## Finding a crystal with a specified minimum direct gap among crystals of space group P-3m1 that contain nitrogen

Among 8 crystals of space group P-3m1 that contain nitrogen, we seek one with a minimum direct gap of 1.18 eV within 0.05 eV. The calculations use r2SCAN as implemented in GPAW 26.7.0, one candidate at a time. We used structures relaxed previously with PBE. We list the candidates together with their known mean atomic masses.

```
candidate  mean atomic mass (u)
LaIn2N3                   68.43
YGa2N3                    45.06
LaSc2N3                   45.14
AlIn2N3                   49.77
YAl2N3                    30.82
SrMg2N2                   32.85
AlGa2N3                   34.74
YIn2N3                    60.09
```

Previous results on crystals of space group P-3m1 that contain nitrogen indicate that the minimum direct gap is mostly smaller where the mean atomic mass is higher. The search relies on this trend. The first candidate is SrMg2N2. Its minimum direct gap comes out as 2.29 eV. Since the value is above the target, we try AlIn2N3, with a higher mean atomic mass of 49.77 u. This gives 1.42 eV. This exceeds the target. The next candidate has a higher mean atomic mass. We choose YIn2N3, with 60.09 u, which yields 1.23 eV. With this result inside the tolerance, the search identifies this crystal and stops.